The aim was a density of 5.41 g/cm³ for ZnTe (zinc blende), with a tolerance of 0.05 g/cm³, reached by varying the pressure. All runs were done in the unnamed code at the PBE level. Runs were available for -2, -1, 0, 3, 7, 15, 30, 50, 75 and 100 GPa, and only for these.

The first run, at 30 GPa, gave 7.52 g/cm³. 3 GPa was run next and gave 5.77 g/cm³. It lay on the side indicated by physics, since pressure raises the density and the value so far had been too high. A linear estimate from the last two runs put the target at about -2.6 GPa. The run was made at -2 GPa, the closest setting available, and gave 5.16 g/cm³. Taking a straight line through the previous two runs, the target lay at about 0.0 GPa. 0 GPa was the nearest setting available and gave 5.43 g/cm³. This was within the tolerance, and the search ended after four runs.